## Finding the pressure that gives HfRhGe (P-62m) a chosen mean nearest-neighbour distance

The question is at which pressure the mean nearest-neighbour distance of HfRhGe (P-62m) reaches 2.584 Å, within 0.002 Å. Calculations with r2SCAN in GPAW answer it. The available runs are limited to 0, 2, 4, 6 and 8 GPa.

The search starts at 0 GPa. This gives 2.610 Å. So far the value is too high. It is known that pressure usually brings the atoms closer together. The search therefore moves to 2 GPa, which gives 2.601 Å. By a linear estimate from the last two runs, the target lies at about 5.8 GPa. The next run is at 6 GPa, the closest setting. It gives 2.585 Å. With this, the target is reached. Three runs were needed in total.